At what pressure does Si (Pm-3m) reach a lattice parameter a of 2.510 Å, to within 0.003 Å? Calculations with PBE in ABINIT answer this. Any answer must be taken from the settings that can actually be run, which are 0, 2.5, 5 and 10 GPa.

A first calculation at 0 GPa yields 2.530 Å. The current value is too high. It is known that pressure usually shortens the lattice parameters, so 5 GPa is the sensible next step. The run at 5 GPa gives 2.493 Å.

Drawing a straight line through the last two results puts the target at roughly 2.7 GPa. We therefore run at 2.5 GPa, the closest setting available, and get 2.511 Å. That is within the tolerance, and the search is complete.